For Ta6CN2 (P312), the biaxial strain in the (10-10) plane giving an in-plane stress of -7.89 GPa, within 0.80 GPa, is located through BLYP calculations in SIESTA 5.4.2. Permitted settings for the runs are -1.6, -0.8, +0.8 and +1.6 %. Intermediate values are not available.

The search begins at +0.8 %, with a result of 3.63 GPa. More stretching needs more tensile stress. As the value is too high, -1.6 % is the next setting to try. It gives -8.28 GPa. With this result inside the tolerance, the search ends. It took two runs. An interpolation between runs puts the exact value of -7.89 GPa near -1.521 %.